For a set of 11 crystals of four elements, the task is to find one with an effective electron mass of 0.46 mₑ, within 0.01 mₑ. Candidates are calculated one by one with PBEsol in VASP. The band gap of each candidate is known from earlier calculations and is listed in the table below.

```
candidate,band gap (eV)
Sc2GeSnO7 (Cm),3.506
Al4BSbAs4 (Imm2),0.925
MgZnAl4O8 (F-43m),4.420
Mg3Zn3Se5S (P3m1),1.696
Hg2PbTe2Se (Cm),0.412
MgBeCdS3 (P3m1),2.075
ZrSi3Sn2O12 (P1),2.367
Sr3Hf2SnO9 (P4/mmm),3.040
Zn2Be3Cd2Te7 (R3m),1.285
Sc2AlIn2N5 (Imm2),1.440
Mg2TiSnO6 (Pmm2),2.308
```

The next candidate was chosen using a trend from earlier results for crystals of four elements: a larger band gap mostly goes with a larger effective electron mass. Starting with Hg2PbTe2Se, the calculated effective electron mass is 0.16 mₑ. The result is below the target, so we choose a crystal with a larger band gap, namely ZrSi3Sn2O12 (2.367 eV). It gives 0.63 mₑ. The last two results give a linear estimate of about 1.660 eV for the band gap. Among the candidates left, Mg3Zn3Se5S is closest with 1.696 eV, and its result is 0.16 mₑ. A straight line through the last two results suggests a band gap near 2.124 eV. Of those remaining, MgBeCdS3 (2.075 eV) is closest, and it gives 0.24 mₑ. Too low, so a crystal with a larger band gap is tried: Mg2TiSnO6, at 2.308 eV, which gives 0.46 mₑ. This is within the tolerance, and the search ended after five runs with this crystal.